We look for a crystal among 15 crystals of space group P6_3mc whose density is 4.11 g/cm³, to within 0.10 g/cm³. Each candidate is calculated in turn, using PET-MAD-S 1.6+D3(BJ) in UPET 0.3.1. Below, the candidates are listed with their known mean atomic mass.

| candidate | mean atomic mass (u) |
|---|---|
| Ga2SeS | 63 |
| GaTe | 99 |
| ZnTe | 96 |
| SiC | 20 |
| CdS | 72 |
| Cd4Te3Se | 114 |
| CaAlSbO | 51 |
| GaSe | 74 |
| NaSnN | 52 |
| PbI2 | 154 |
| CaAlBiO | 73 |
| BiTeBr | 139 |
| BiTeCl | 124 |
| HfSiC2 | 58 |
| BiTeI | 154 |

Within crystals of space group P6_3mc, the mean atomic masses and densities from earlier results mostly rise together. A higher mean atomic mass thus points to a higher density. This guides which candidate is tried next.

The search begins with GaSe, which gives a density of 5.06 g/cm³. The result exceeds the target. So we choose CaAlSbO, whose mean atomic mass is lower at 51 u. Its result is 4.06 g/cm³. This matches the target of 4.11 g/cm³ within the tolerance. It is the crystal that was sought.